### Searching crystals of space group Cm for a chosen mean nearest-neighbour distance

We have 10 crystals of space group Cm. We want one whose mean nearest-neighbour distance is 2.46 Å, give or take 0.02 Å. Candidates are calculated one by one with PET-OMAD-S in UPET. The known values of mean atomic mass for the candidates are as follows.

| candidate | mean atomic mass (u) |
|---|---|
| Nb4As3P | 78 |
| Zr2VWN4 | 59 |
| Zn3CdO4 | 47 |
| Si3Ge6SnPb2 | 88 |
| AlGa4InAs6 | 73 |
| Zn2Cd2HgSe3S2 | 86 |
| ZnCd4Se3S2 | 82 |
| Al2B4Sb2AsP3 | 42 |
| In5BN6 | 56 |
| AlGa6As5N2 | 61 |

Earlier work on crystals of space group Cm helps here. In those crystals, the mean nearest-neighbour distance mostly rises as the mean atomic mass rises. So we pick candidates accordingly.

Our first choice is Si3Ge6SnPb2. The calculation gives 2.49 Å.

Too high. The next candidate should have a lower mean atomic mass. We take Zn2Cd2HgSe3S2 (86 u), which gives 2.45 Å.

The search ends with Zn2Cd2HgSe3S2, at 2.45 Å, after two runs.